## Finding the pressure that gives SiO2 (P3_221) a chosen minimum direct gap

The task here is to find the pressure that brings the minimum direct gap of SiO2 (P3_221) to 6.53 eV, with a tolerance of 0.03 eV. The answer comes from calculations with optB88-vdW using VASP. Before these calculations, the structures had been relaxed with another method, PBEsol. Calculations are available only at the following settings: 0, 4, 8 and 16 GPa.

A first run at 0 GPa yields 6.12 eV. Since the first run already sat at one end of the range of settings and its value was too low, the remaining candidates all lie on one side of it. Of these, 4 GPa comes next, and it gives 6.37 eV.

A linear estimate from the last two runs puts the target at about 6.6 GPa. The nearest setting we can use is 8 GPa, and it gives 6.54 eV. This is within the tolerance of the target, so the search ends here.